We have 11 crystals that contain aluminium. We want one whose formation energy is -3.13 eV/atom, give or take 0.09 eV/atom. The formation energy comes from MACE-MPA-0 calculations in MACE, one crystal after another.

We already know the volume per atom of every candidate from earlier calculations. Here they are.

```
candidate      structure  volume per atom (Å³)
Al2GaIn4As7          R3m                  26.9
AlNO4             P3_121                  10.3
LaAlSnPbO6         F-43m                  12.5
Al4SiO8             C2/m                   9.8
Al3B3Bi2SbAs3         Cm                  21.8
Al4AsPSe3          P-6m2                  22.7
Ta4Al11Ni           C222                  15.2
Al2BiAs              R3m                  27.8
KAlGeO4             P6_3                  16.1
TiAl2Ag           P4/mmm                  15.9
Mn3Al4              Immm                  13.8
```

We use a trend from earlier results. In crystals that contain aluminium, the formation energy is mostly higher when the volume per atom is larger.

The first candidate is Al2GaIn4As7. Its formation energy comes out at -0.30 eV/atom. This is too high. So the next crystal should have a smaller volume per atom. We take AlNO4, with volume per atom 10.3 Å³. It gives -1.11 eV/atom. Above the target. Next candidate: Al4SiO8, with a smaller volume per atom of 9.8 Å³. Result: -3.08 eV/atom. That matches the target. The search stops here.